**Tuning the in-plane stress of Si7Ge (P-43m) through the biaxial strain in the (001) plane**

Using PET-MAD-S 1.6 in UPET 0.3.1, we look for the biaxial strain in the (001) plane that brings the in-plane stress of Si7Ge (P-43m) to 1.77 GPa, within 0.40 GPa. What we have to work with is a fixed set of settings, namely -2.4, -1.2, +1.2 and +2.4 %.

Our opening run at +2.4 % yields 3.31 GPa.

The value so far is too high, and since more stretching needs more tensile stress, the next setting to try is -1.2 %, which gives -1.78 GPa.

Drawing a straight line through the last two points puts the target near +1.3 %, so we go to +1.2 %, the closest available setting, and get 1.72 GPa.

That is close enough, and with three runs made the search is finished.